Using EAM in LAMMPS, we look for the biaxial strain in the (0001) plane that brings the mean nearest-neighbour distance of CoNi2Cu2 (R-3m) to 2.4924 Å, with a tolerance of 0.0010 Å. The available settings are limited to -1.5, -1, -0.5 and 0 %.

We start at 0 % and get 2.5030 Å.

Our current value is too high, and stretching a crystal usually moves its atoms apart. The search therefore moves to -1 %, which gives 2.4924 Å.

This is close enough to the target, and no further runs are needed.